## Identification of a crystal with a specified longitudinal speed of sound among crystals of three elements

From a set of 11 crystals of three elements, a crystal with a longitudinal speed of sound of 6.250 km/s, within 0.100 km/s, is to be found by successive MACE-MPA-0 calculations with MACE. The following table lists the candidates together with their volume per atom, taken from earlier calculations.

| candidate | volume per atom (Å³) |
|---|---|
| Nb2AlCo (F-43m) | 15.4 |
| VSnO4 (P-42_1m) | 11.4 |
| NbReW (Cmme) | 16.3 |
| Sc5FeSb3 (P6_3/mcm) | 21.5 |
| CdPb3S4 (Pm-3m) | 25.8 |
| Cu3Ag3Pt (Cmcm) | 15.1 |
| Ta2NbSi6 (C222) | 14.5 |
| MnZn3O4 (Pm-3m) | 10.6 |
| NiPd3Si8 (Pmmm) | 15.7 |
| Mg3AsP (Cmme) | 22.9 |
| TaMo2N3 (R32) | 10.3 |

The choice of candidates is guided by earlier results for crystals of three elements, in which those with a larger volume per atom mostly show a lower longitudinal speed of sound.

For Sc5FeSb3, chosen as the starting candidate, the longitudinal speed of sound is found to be 4.457 km/s.

The value falls short of the target, so a candidate with a smaller volume per atom is chosen. For Cu3Ag3Pt (15.1 Å³), 3.752 km/s is obtained.

For Cu3Ag3Pt, the deviation from the target increases rather than decreases, which shows that the volume per atom is not all that matters. The search proceeds. A smaller volume per atom is sought next because the value is too low, and MnZn3O4, with a volume per atom of 10.6 Å³, gives 6.203 km/s.

This result is within the tolerance, so this crystal was identified as the one sought.